Which of the crystals that contain bismuth has the wanted volume per atom

This page tracks a search among 14 crystals that contain bismuth. The goal is a volume per atom of 37.3 Å³, give or take 0.9 Å³. Candidates are calculated one by one with PBEsol in the unnamed plane-wave code. We list the mean atomic mass of each candidate, which is already known.

| candidate | structure | mean atomic mass (u) |
|---|---|---|
| CuBiS2 | I-42d | 84.2 |
| In4Bi3Sb | P-43m | 151.0 |
| Lu2BiN | P4/nmm | 143.2 |
| MnBiO3 | R3c | 62.4 |
| SrTiBi2O6 | P4/mmm | 64.9 |
| K3Na3Bi2 | P-6m2 | 75.5 |
| La2BiN | P4/nmm | 125.2 |
| In2Co3Ag3Bi2 | Pmm2 | 114.8 |
| LiBiO3 | P2_1/c | 52.8 |
| VBiSe4 | Cmmm | 96.0 |
| KBiS2 | P4/mmm | 78.0 |
| NaBiO2 | R-3m | 66.0 |
| MgCuBi | P4/nmm | 98.9 |
| KCrBiO3 | Imm2 | 58.0 |

The choice is guided by earlier results for crystals that contain bismuth. They show that a higher mean atomic mass mostly comes with a larger volume per atom.

1. Candidate 1 is SrTiBi2O6. It gives 15.7 Å³.
2. Since the value is too low, we look for a higher mean atomic mass. In4Bi3Sb has 151.0 u. It gives 37.1 Å³.

This crystal meets the target of 37.3 Å³ within the tolerance. We stop here, after two runs.